Objective: one of 11 crystals that contain tantalum with a formation energy of -0.47 eV/atom, to within 0.09 eV/atom. Method: PBEsol in Quantum ESPRESSO, one candidate per run. For guidance, the already known mean atomic mass of the candidates is tabulated below.

| candidate | structure | mean atomic mass (u) |
|---|---|---|
| TiTa2Nb2MoN6 | P-6 | 65 |
| HfTa2NbC4 | I4/mmm | 85 |
| Li2TaNbO6 | C2/c | 38 |
| NaTaSe3 | R3c | 88 |
| TaVN2 | P321 | 65 |
| ScTaAlAs | Pm | 82 |
| MgTaNbO6 | P4_2nm | 44 |
| SrTaP2Br | Ima2 | 82 |
| Ta2MnO6 | P4_2/mnm | 57 |
| Ta2Nb2WP5 | R-3m | 89 |
| TaMn2 | P6_3/mmc | 97 |

Candidates are ordered using a trend found earlier for crystals that contain tantalum, in which a higher mean atomic mass mostly goes with a higher formation energy.

Starting with SrTaP2Br, the formation energy is -0.88 eV/atom. The result is too low. Next is a crystal with a higher mean atomic mass: NaTaSe3, with 88 u. It gives -0.70 eV/atom. From a linear fit to the last two results, the target corresponds to a mean atomic mass near 96 u. TaMn2, at 97 u, is calculated next: -0.28 eV/atom. A linear estimate in mean atomic mass gives about 93 u. The best match left is Ta2Nb2WP5 (89 u), with -0.41 eV/atom. As this result lies within tolerance of the target value, this crystal is the one sought.